## SiGe5N8 (I-4): the biaxial strain in the (100) plane needed for a target volume per atom

Calculations with PET-OMAD-S+D3(BJ) in UPET 0.3.1 determine at which biaxial strain in the (100) plane the volume per atom of SiGe5N8 (I-4) reaches 10.69 Å³, to within 0.02 Å³. The accessible settings are limited to -4.5, -3, -1.5 and 0 %.

At 0 %, the first run yields 10.83 Å³.
It is known that stretching a crystal usually gives it more volume. The value so far is too high, so the search continues with -1.5 %, which yields 10.70 Å³.
The value falls within the tolerance, and no further runs are needed.